This entry searches 9 crystals of the WC type for one with a net spin moment per atom of 3.8 μB, within 0.1 μB. Each candidate is calculated in turn with PBE in the unnamed plane-wave code.

Earlier calculations already give the volume per atom for every candidate, as listed here.

```json
[
  {"candidate": "HfMn", "volume per atom (Å³)": 18.256},
  {"candidate": "CoW", "volume per atom (Å³)": 13.533},
  {"candidate": "CoRh", "volume per atom (Å³)": 12.854},
  {"candidate": "CoCu", "volume per atom (Å³)": 11.500},
  {"candidate": "CaEu", "volume per atom (Å³)": 42.259},
  {"candidate": "ErY", "volume per atom (Å³)": 33.303},
  {"candidate": "TiAu", "volume per atom (Å³)": 17.476},
  {"candidate": "DyEr", "volume per atom (Å³)": 34.057},
  {"candidate": "ErLu", "volume per atom (Å³)": 31.089}
]
```

The choice here is guided by earlier results for crystals of the WC type, where a larger volume per atom has mostly come with a larger net spin moment per atom.

1. A first calculation for CoRh yields a net spin moment per atom of 1.3 μB.
2. That is too low, so the next candidate has a larger volume per atom: ErY, with 33.303 Å³. It gives 1.0 μB.
3. The result for ErY moved away from the target, against the rule of thumb, so the volume per atom is not all that counts. The search goes on. To bring the value up, a crystal with a larger volume per atom is needed. CaEu, with a volume per atom of 42.259 Å³, gives 3.8 μB.

This is the crystal that was being looked for, so the search ends here.